PET-OMAD-S calculations in UPET 0.3.1 are used to find the share of Ru replaced by Cu at which the lattice parameter a of ScRu (CsCl type) equals 3.1954 Å to within 0.0020 Å. Runs are available at 0, 25, 50, 75 and 100 % and at no other settings.

We begin at 100 % and obtain 3.2094 Å. With the first run at a limit of the range and its value too high, the remaining choices all lie on one side. The run at 75 % yields 3.1956 Å. This is within the tolerance, so the search is complete.